Finding the pressure that gives WPCl (P-6m2) the density I want

Which pressure brings the density of WPCl (P-6m2) to 8.25 g/cm³, within 0.01 g/cm³, can be answered with PBE+D3(BJ) calculations in VASP, and that is what was done here. Keep in mind that the available settings are limited to 0, 0.5, 1 and 2 GPa.

The first run, at 0 GPa, gives 8.19 g/cm³. The value so far is too low, and since pressure raises the density, the next setting to try is 1 GPa, which gives 8.31 g/cm³.

A straight line through the last two runs reaches the target at about 0.50 GPa. The nearest available setting is 0.5 GPa, which gives 8.25 g/cm³. That is within the tolerance of the target, so the search stops here.